The goal is a minimum direct gap of 4.096 eV, within 0.200 eV, and the candidates are 10 crystals that contain bromine. Calculations with r2SCAN+D4 in VASP are done for one candidate at a time.

For each candidate, the formation energy has been calculated before. These values are collected in the table below.

```
candidate  structure  formation energy (eV/atom)
Zn2BrN          P3m1                     -0.3545
TeBr2         rutile                     -0.3183
RbCaIBr2        Pmma                     -2.2243
Cs3BiBr6       Fm-3m                     -1.6985
Cs3SbBr6       Fm-3m                     -1.6271
K2IBr         P4/mmm                     -1.9261
CsCaIBr2        Pmma                     -2.2842
NaInBr4         P3m1                     -1.0937
InSb2BrO4     P4/mmm                     -1.5645
Cs2IBr        P4/mmm                     -2.0492
```

Among crystals that contain bromine, a higher formation energy has mostly gone together with a smaller minimum direct gap in earlier results, and the search uses this to choose the next candidate.

The search begins with TeBr2. Its minimum direct gap is 1.004 eV. The result is below the target. We therefore move to a crystal with a lower formation energy, namely InSb2BrO4 (-1.5645 eV/atom), which gives 2.033 eV. That is too low. A candidate with a lower formation energy is needed, so CsCaIBr2 (-2.2842 eV/atom) comes next and gives 4.471 eV. A straight line through the last two results puts the target at a formation energy of about -2.1735 eV/atom. Of the candidates left, RbCaIBr2 comes nearest, at -2.2243 eV/atom, and it gives 4.229 eV. This is the crystal the search was looking for.